Progress on adjusting strain along [110] under uniaxial stress to bring the volume per atom of LuYMgOs (F-43m) to a target value

At which strain along [110] under uniaxial stress does LuYMgOs (F-43m) reach a volume per atom of 20.685 Å³, within 0.008 Å³? We settle this with PBEsol calculations done in GPAW 26.7.0. Only the settings -0.8, 0, +0.8 and +1.6 % are available for runs.

A first run at 0 % yields 20.633 Å³. Our current value was too low. Physics helps here: stretching a crystal usually gives it more volume. That fixes the side of the next setting, +0.8 %, and the run there gave 20.684 Å³. That result falls inside the tolerance, and the search ends after two runs.